## Tuning the strain normal to the plane of MnGaRu2 (Heusler) by biaxial strain in the (10-10) plane

This exercise finds the biaxial strain in the (10-10) plane giving MnGaRu2 (Heusler) a strain normal to the plane of 0.99 %, within 0.09 %. All runs are r2SCAN calculations in the unnamed code. The calculations can be set up for the following settings and no others: -1.5, -0.75, +0.75 and +1.5 %.

The search begins at -0.75 %, with a result of 0.48 %. So far the result is too low. We know that a crystal that is stretched in a plane usually gets thinner across it. This points to -1.5 % as the next setting, which gives 0.98 %. The deviation from the target of 0.99 % is within the tolerance, so no further runs are needed.